Among 13 crystals of space group P-43m, we look for one whose minimum direct gap comes to 1.8 eV, with a tolerance of 0.1 eV. We compute the minimum direct gap candidate by candidate, using PBE in GPAW. The table below lists the formation energy for each candidate, taken from earlier calculations.

| candidate | formation energy (eV/atom) |
|---|---|
| GaAl3As4 | −0.448 |
| Na3CaYSe4 | −1.279 |
| Zn4TeSe3 | −0.634 |
| V4Co4Si3Sn | −0.418 |
| Na3SrYSe4 | −1.270 |
| In4AsP3 | −0.251 |
| Be4TeSe3 | −0.663 |
| Y3ZnTlP4 | −0.833 |
| Y3AlN4 | −1.279 |
| NaSrIn3P4 | −0.318 |
| Al4Sb3As | −0.234 |
| Al4Sb3P | −0.245 |
| Cd4Te3Se | −0.495 |

The choice follows a trend from earlier results. In crystals of space group P-43m, the minimum direct gap is mostly smaller when the formation energy is higher. For the first candidate, Zn4TeSe3, we obtain 1.0 eV. Since the last value is too low, the next candidate is Y3ZnTlP4, with a lower formation energy of −0.833 eV/atom. We obtain 1.8 eV. The result falls within the tolerance, so this is the crystal the search is after.